Matching a target defect formation energy within point defects in crystals that contain yttrium

Problem: which of 12 point defects in crystals that contain yttrium has a defect formation energy of 3.8 eV, within 0.3 eV? The defect formation energy is calculated with r2SCAN in VASP, one candidate at a time.

The outward shift of the neighbours of each candidate is known from earlier calculations:

| candidate | crystal structure | defect | mean outward shift of neighbours (Å) |
|---|---|---|---|
| YIn3N4 | Pm-3m | In vacancy, cell of 31 atoms | 0.19 |
| YSc4Al2N7 | Cm | Sc vacancy (site 4 of 4), cell of 41 atoms | 0.16 |
| YCu5 | P6/mmm | Cu vacancy (8-fold site), cell of 35 atoms | -0.02 |
| YScAlN3 | Cm | Sc-on-Y antisite (site 2 of 2), cell of 24 atoms | -0.06 |
| Y2Pd2Pb | P4/mbm | Pd-on-Pb antisite, cell of 30 atoms | -0.06 |
| YAuSn | P6_3mc | Y-on-Au antisite, cell of 36 atoms | -0.04 |
| YPdBi | half-Heusler | Bi vacancy, cell of 23 atoms | 0.08 |
| LaYO3 | P3m1 | O vacancy (4-fold site), cell of 29 atoms | 0.00 |
| YScN2 | P4/mmm | Sc-on-Y antisite, cell of 32 atoms | -0.06 |
| YSc3Al2N6 | P3m1 | Y vacancy, cell of 47 atoms | 0.09 |
| Y3AlN4 | P-43m | Al vacancy, cell of 31 atoms | 1.15 |
| YB2 | P6/mmm | Y vacancy, cell of 23 atoms | 0.00 |

For point defects in crystals that contain yttrium, earlier results suggest that a larger outward shift of the neighbours mostly comes with a higher defect formation energy. The candidates are picked with this in mind.

The search begins with the Pd-on-Pb antisite in Y2Pd2Pb, which gives 0.4 eV. Too low. Next is the In vacancy in YIn3N4, chosen for its larger outward shift of the neighbours of 0.19 Å, and it gives 4.2 eV. By a linear estimate from the last two results, the target lies at an outward shift of the neighbours near 0.16 Å. Closest among the rest is the Sc vacancy in YSc4Al2N7, at 0.16 Å, which gives 9.6 eV. Contrary to expectation, the value for the Sc vacancy in YSc4Al2N7 lies further from the target. Clearly more than outward shift of the neighbours matters, so the search goes on. Since the value is too high, the search moves to a smaller outward shift of the neighbours. The choice is the Y-on-Au antisite in YAuSn (-0.04 Å), which gives 2.6 eV. To bring the value up, the Bi vacancy in YPdBi is taken next, since its outward shift of the neighbours is larger (0.08 Å). The result is 3.8 eV. Match found. The search is complete after five runs.